# Search over pressure for a target mean nearest-neighbour distance of LiZnAs (half-Heusler)

At which pressure does the mean nearest-neighbour distance of LiZnAs (half-Heusler) come to 2.508 Å? The tolerance is 0.003 Å. Runs are done with PBEsol in Quantum ESPRESSO. The available settings are 0, 1.5, 3, 4.5 and 6 GPa. No others can be run.

The search starts at 0 GPa, which gives 2.544 Å.

Current value: too high. Since pressure usually brings the atoms closer together, the search moves toward 1.5 GPa. The run at 1.5 GPa gives 2.525 Å.

The last two points on a straight line give about 2.8 GPa for the target. The run goes to 3 GPa, the nearest option, and gives 2.507 Å.

The target was 2.508 Å. This result is within the tolerance. No further runs are needed.